Progress on adjusting strain along [111] under uniaxial stress to bring the volume per atom of Sr4Bi3 (I-43d) to a target value

We want to find the strain along [111] under uniaxial stress at which the volume per atom of Sr4Bi3 (I-43d) comes to 36.430 Å³, to within 0.020 Å³, using PBEsol calculations in GPAW 26.7.0. Only the settings -1.2, 0, +1.2 and +2.4 % are available for runs.

A first run at 0 % yields 36.148 Å³. Our current value was too low. Physics helps here: stretching a crystal usually gives it more volume. That fixes the side of the next setting, +1.2 %, and the run there gave 36.288 Å³. From a linear estimate through the last two points, the target lies near +2.4 %. We ran the closest available setting, +2.4 %, and obtained 36.437 Å³. That result falls inside the tolerance, and the search ends after three runs.

The runs described so far are summarised below, in the order in which we made them.

| strain (%) | volume per atom (Å³) |
|---|---|
| 0 | 36.148 |
| 1.2 | 36.288 |
| 2.4 | 36.437 |